# Tuning the density of states near the Fermi level of HfCo2 (cubic Laves) by pressure

We ask at which pressure the density of states near the Fermi level of HfCo2 (cubic Laves) reaches 1.28 states/eV per atom, within 0.01 states/eV per atom, and answer with r2SCAN calculations in VASP 6.6.1. Runs are available at 0, 3, 6, 9 and 12 GPa and at no other setting.

We start at 0 GPa and obtain 1.32 states/eV per atom.

With the first run at an end setting already too high, the search continues in the one direction left open. It tries 6 GPa and obtains 1.26 states/eV per atom.

A straight line through the two latest points meets the target near 4.0 GPa. At 3 GPa, the closest available setting, we obtain 1.29 states/eV per atom.

The result lies within the tolerance, which ends the search after three runs.